A target lattice parameter c of 6.181 Å for Co2Cu (P2/m), within 0.003 Å, is approached by varying the share of Cu replaced by Pd, with each run computed using EAM in LAMMPS 22 Jul 2025. Only the settings 0, 8.33, 12.5 and 25 % were accessible to the calculations.

At 8.33 %, a value of 6.199 Å is obtained. As this value lies above the target and the direction of change is not yet known, a second run is performed at 25 %, giving 6.235 Å. As the value moved away from the target, the search is turned around, and the next run at 0 % yields 6.180 Å. This result is within the tolerance, so the search was concluded. By interpolating between the calculated points, a value of precisely 6.181 Å is expected near 0.44 %.